Which of the crystals that contain sodium has the required maximum zone-centre phonon frequency without LO shift?

Here we search 12 crystals that contain sodium for a maximum zone-centre phonon frequency without LO shift of 167.2 cm⁻¹, allowing 20.0 cm⁻¹ either way. Every calculation is a PBEsol run in VASP 6.6.1, made for one candidate before moving on.

The mean atomic mass of each candidate is already known and is given in the table below.

```
candidate,mean atomic mass (u)
CsNaPb2Cl6 (P4/mmm),78.30
Na3LiS4 (P-6m2),25.52
Na2CdSn (P6_3/mmc),69.27
Na2HgO2 (I4/mmm),55.71
CsNaH2 (R-3m),39.48
NaSbO3 (P4/mbm),38.55
Na3Bi (Fm-3m),69.49
BaNa2IN (P4/mmm),64.84
Na3Ag3As2 (R-3m),67.80
Na2MgSnSe3S (Cm),57.25
K2NaCl3 (P-3m1),34.59
Na2CO3 (P6_3/mcm),17.66
```

For crystals that contain sodium, earlier results indicate that the maximum zone-centre phonon frequency without LO shift is mostly lower where the mean atomic mass is higher. We let this steer the search. For the first candidate, Na2MgSnSe3S, we obtain a maximum zone-centre phonon frequency without LO shift of 323.1 cm⁻¹. Since the value is too high, we choose BaNa2IN, with a higher mean atomic mass of 64.84 u, and obtain 281.9 cm⁻¹. Too high, so a higher mean atomic mass is wanted. We take Na3Bi (69.49 u), which yields 151.0 cm⁻¹. This is the crystal we were looking for, so the search ends here.